For GeSe (rock salt), I searched for the pressure that gives a lattice parameter a of 5.573 Å within 0.004 Å, using calculations with PBE in Quantum ESPRESSO. The settings available to me were 0, 1, 2 and 3 GPa, and no others.

The first calculation was at 0 GPa, and the result was 5.659 Å. The value so far was too high. Since pressure usually shortens the lattice parameters, I moved to 1 GPa, which gave 5.628 Å.

A straight line through the last two runs reaches the target at about 2.8 GPa. The nearest setting I could use was 3 GPa, and it gave 5.573 Å. The result is within the tolerance, which ended the search after three runs.